Using mBJ in VASP, I went through 12 crystals that contain titanium one at a time to find one with an effective hole mass of 6.70 mₑ, allowing 0.08 mₑ. The structures were not relaxed in these runs, as that had already been done with PBEsol. Earlier calculations had given the minimum direct gap for every candidate, listed below.

```
candidate          minimum direct gap (eV)
TiGe3O8 (C2/m)                         3.3
NaTi2BiO6 (P4mm)                       3.5
TiO2 (I4_1/amd)                        3.5
HfTiPb2O6 (Imm2)                       3.4
ZrHfTiGeO8 (I-4)                       4.4
TiPbTeO2 (P4mm)                        0.9
HfTiGe2O6 (I4mm)                       3.2
Hf2TiSiO8 (I-4m2)                      4.8
SrCaTi2O6 (Amm2)                       3.4
TiGeO3 (P4mm)                          3.1
TiSiPb2O6 (Fm-3m)                      2.2
Sr2TiSnS6 (P-3m1)                      0.9
```

Among crystals that contain titanium, earlier results showed minimum direct gap and effective hole mass mostly rising together: a larger minimum direct gap usually meant a larger effective hole mass. This guided the choice. The first candidate was TiO2, and its effective hole mass came out as 1.89 mₑ. The result was below the target, so the next candidate needed a larger minimum direct gap. I chose Hf2TiSiO8 (4.8 eV), which gave 6.67 mₑ. With this crystal inside the tolerance, the search was complete after two runs.